I want to find the thickness of a film with (10-10) faces at which AlN (wurtzite) has a band gap of 3.745 eV, within 0.003 eV. For this I use HSE06@PBE in GPAW. I should add that the structures themselves were relaxed earlier with PBE, not with the method used for these values. Keep in mind that the only settings I am able to compute are 5.4, 8.1, 10.9 and 13.6 Å.

To start, I take 10.9 Å and get 3.856 eV.

That is too high, and a single run does not tell me which way to go, so I try 5.4 Å next. This gives 3.738 eV.

The target lies between the results at 5.4 Å and 10.9 Å, so I try 8.1 Å, which lies between the two. It gives 3.745 eV.

That is within the tolerance, so I stop here.